Which biaxial strain in the (100) plane gives HfTaSe4 (P2/m) a maximum zone-centre phonon frequency without LO shift of 233.88 cm⁻¹, within 1.00 cm⁻¹? Runs with PBE+D3(BJ) in the unnamed plane-wave code settle it. The available settings are -2.4, -1.2, 0, +1.2 and +2.4 %, and no others.

At 0 %, the first result is 244.67 cm⁻¹. Too high. With a single point the direction is unknown, so we try -2.4 %, which gives 253.35 cm⁻¹. A straight line through the last two runs reaches the target near +3.0 %. The nearest available setting is +2.4 %, which gives 234.18 cm⁻¹. That meets the target 233.88 cm⁻¹ within the tolerance. Search complete after three runs.